# Selecting a crystal with a target minimum optical phonon frequency from crystals of space group R3m that contain selenium

The aim is to identify, among 12 crystals of space group R3m that contain selenium, one with a minimum optical phonon frequency of 38.6 cm⁻¹ within 0.8 cm⁻¹, and to this end the candidates are calculated one at a time with Stillinger-Weber in LAMMPS. The bulk modulus of each candidate, known from earlier calculations, is listed in the following table.

| candidate | bulk modulus (GPa) |
|---|---|
| Zn5Te4Se | 61 |
| Cd2Hg3Te2Se3 | 47 |
| Zn5Te2SeS2 | 96 |
| ZnHg6Te6Se | 46 |
| Cd4HgTe3Se2 | 46 |
| Zn2Hg3Te4Se | 48 |
| Hg5Te4Se | 44 |
| Hg4Te2SeS | 49 |
| Zn5Hg2SeS6 | 81 |
| Cd5Te4Se | 45 |
| Zn7Se2S5 | 83 |
| Zn3CdSe3S | 74 |

Earlier results for crystals of space group R3m that contain selenium show that those with a higher bulk modulus mostly have a higher minimum optical phonon frequency, and this trend guides the choice of candidates.

1. The search begins with Zn3CdSe3S, whose minimum optical phonon frequency comes out as 113.7 cm⁻¹.
2. Since this is too high, a crystal with a lower bulk modulus is taken next: Hg5Te4Se, with a bulk modulus of 44 GPa, which gives 21.9 cm⁻¹.
3. A linear estimate based on the last two results suggests a bulk modulus of about 49 GPa. Of the remaining crystals, Hg4Te2SeS (49 GPa) lies nearest to this, and its result is 28.4 cm⁻¹.
4. From a straight line through the last two results, the target should correspond to a bulk modulus of roughly 57 GPa, and the nearest remaining candidate, Zn5Te4Se with 61 GPa, gives 36.2 cm⁻¹.

After four runs, the search ends without a match. Taken together with the rule that guided the selection, the results so far place the wanted crystal at a bulk modulus between 61 GPa and 74 GPa, yet none of the candidates still untried falls within that interval. The closest result obtained was that of Zn5Te4Se, at 36.2 cm⁻¹.